The task is to find a band gap of 2.245 eV, within 0.080 eV, among 8 crystals that contain indium. Candidates are calculated one at a time using PBE in VASP 6.6.1. For each candidate, the volume per atom is known from earlier calculations and is shown below.

```
candidate  structure  volume per atom (Å³)
Mn6GaInC2     P4/mmm                  11.7
ScAlInN3        C2/m                  11.1
Li2GaInO4      P-6m2                  12.6
In2PN         Pmc2_1                  20.8
GaInAs2         P3m1                  26.7
Ga3In2P5          C2                  22.9
YInN2           C2/m                  14.0
TaInO4        Cmc2_1                  13.4
```

In earlier results for crystals that contain indium, the volume per atom and the band gap mostly moved in opposite directions, with a larger volume per atom matching a smaller band gap. This informs which candidate comes next. The first result, for Ga3In2P5, is 1.033 eV. Too low. The next choice is YInN2, whose volume per atom of 14.0 Å³ is smaller, and its result is 0.425 eV. Contrary to the rule of thumb, the result for YInN2 is further from the target. So the volume per atom does not fully determine the outcome. The search goes on. To raise the value, the next candidate has a smaller volume per atom. This is ScAlInN3 at 11.1 Å³, giving 2.265 eV. With this, the crystal that was looked for is found.